Finding the thickness of a film with (010) faces that gives Ti2SiGe (P2_1/m) a target work function

For Ti2SiGe (P2_1/m), the thickness of a film with (010) faces is varied until the work function reaches 4.205 eV within 0.010 eV. Each run is a PBEsol calculation in the unnamed plane-wave code. The data set covers 3.6, 5.4, 7.3 and 9.1 Å and no intermediate settings.

Starting at 5.4 Å gives a value of 4.128 eV. One run cannot show the direction, and this one came out too low. The next run, at 7.3 Å, gives 4.014 eV.

That step moved away from the target. Going to the other side, the run at 3.6 Å gives 4.198 eV. The run at 3.6 Å meets the target with 4.198 eV. In total, three runs were needed.